# Matching a wanted minimum direct gap within a set of crystals that contain bismuth

Which of these 11 crystals that contain bismuth has a minimum direct gap of 2.831 eV, within 0.100 eV? To find out, we calculate the minimum direct gap candidate by candidate, with HSEsol in VASP. Before these calculations, the structures were relaxed with a different method, r2SCAN.

The table below lists the mean atomic mass of each candidate, which is already known.

```
candidate     structure  mean atomic mass (u)
Sr3BiN            Pm-3m                    97
SrBiIO2            Cmcm                    91
Al2BiSe4         P4/nnc                    83
KTi2BiO6          I-42m                    44
Li2BiSbO4          Pmma                    51
Ga2BiSe4         P4/nnc                    95
YNiBi      half-Heusler                   119
Rb3Bi             Fm-3m                   116
KHf2BiO6          I-42m                    70
CuBiNF             P3m1                    76
NaTi2BiO6            R3                    42
```

Earlier results for crystals that contain bismuth show that those with a higher mean atomic mass mostly have a smaller minimum direct gap. We use this to guide the choice of candidates.

We start the search with Al2BiSe4 and obtain 3.007 eV. We are above the target, and a crystal with a higher mean atomic mass comes next: SrBiIO2, at 91 u. Its result is 4.154 eV. This result for SrBiIO2 lies further from the target, which the rule of thumb did not predict. So the mean atomic mass is only part of the picture, and we carry on. Since the value is too high, the next candidate should have a higher mean atomic mass. We take YNiBi, with 119 u, which gives 1.154 eV. A linear estimate gives a mean atomic mass of about 103 u. Among the remaining candidates, Sr3BiN comes closest at 97 u. It gives 0.897 eV. Against our rule of thumb, Sr3BiN takes us away from the target. Other factors besides the mean atomic mass must matter, and we proceed with the search. Since the value is too low, the next candidate should have a lower mean atomic mass. We take Ga2BiSe4, with 95 u, which gives 2.790 eV. This is close enough to the target, so we have found the crystal in question.